At which pressure does the mean nearest-neighbour distance of Al2GaSbAs2 (I-4m2) reach 2.5071 Å, within 0.0040 Å? To answer this, we ran PBE calculations in Quantum ESPRESSO 7.5. Runs exist for 0, 2, 4 and 6 GPa and for no other settings.

The search begins at 0 GPa, with a result of 2.5326 Å. The value so far is too high. Since pressure usually brings the atoms closer together, the next setting to try is 4 GPa, which gives 2.4815 Å. A straight line through the last two runs reaches the target at about 2.0 GPa. The nearest available setting is 2 GPa, which gives 2.5052 Å. It is within the tolerance, so the search is done after three runs.